To find which of 12 crystals of space group Immm reaches a mean nearest-neighbour distance of 1.8400 Å (within 0.0400 Å), candidates were run one by one with MACE-MPA-0 in MACE. Each candidate's mean atomic mass is available beforehand, as listed here.

```
candidate,mean atomic mass (u)
BiSbS3,85.4
HfSi2GeO8,36.3
Ge2PbTe3,122.5
Mg3Ag,45.2
Co3Ni2Si10,38.3
ZrHf2C3,80.7
Fe2Ni5,57.9
Hf3V2N5,70.7
Co2PdSi6,43.6
ZrNbGe2,82.3
Ti3SnO8,32.5
AlCo3,50.9
```

Among crystals of space group Immm, a higher mean atomic mass has mostly gone with a larger mean nearest-neighbour distance in earlier results, and the search uses this as a guide.

Starting with Fe2Ni5 gives a mean nearest-neighbour distance of 2.4885 Å. With the result too high, the search moves to HfSi2GeO8, whose mean atomic mass is 36.3 u, a lower value. It yields 1.8377 Å. This is the crystal the search was looking for, so it ends here.